Here we search among 16 crystals that contain silicon for a crystal with a formation energy of -1.32 eV/atom, give or take 0.05 eV/atom. Each candidate is calculated separately with WC in SIESTA 5.4.2. The volume per atom of each candidate is already known from earlier calculations, and the table below lists it.

| candidate | volume per atom (Å³) |
|---|---|
| TiTaMoSi6 (P2) | 13.884 |
| Ti6AlSiC4 (P-6m2) | 12.213 |
| SiC (wurtzite) | 10.492 |
| Sr2SiO4 (I4/mmm) | 12.006 |
| Pd4Si3Ge (Pm) | 15.119 |
| TiTaSiGe (Pmmm) | 15.580 |
| Pt2Si (Pnma) | 14.575 |
| Ti2PdPtSi4 (Pm) | 15.288 |
| Si3N4 (Fd-3m) | 8.380 |
| HfWSiGe (Pmmm) | 16.231 |
| HfTiMoSi6 (P2) | 14.354 |
| BaSrSi4 (P2/m) | 23.961 |
| Si3As4 (P-43m) | 21.684 |
| Si2SnPb (P3m1) | 28.665 |
| ZrNbPd2Si4 (Pm) | 15.672 |
| Pt7Si4 (P-6m2) | 15.455 |

Earlier work on crystals that contain silicon shows a trend that helps here, since a larger volume per atom tends to come with a higher formation energy. Following this trend, we can pick the next candidate more sensibly. For HfWSiGe, the first candidate, the result is -0.12 eV/atom. This is too high, so we next try a crystal with a smaller volume per atom: Si3N4, whose volume per atom is 8.380 Å³. It gives -1.31 eV/atom. This crystal therefore meets the target of -1.32 eV/atom within the tolerance, and the search stops after two runs.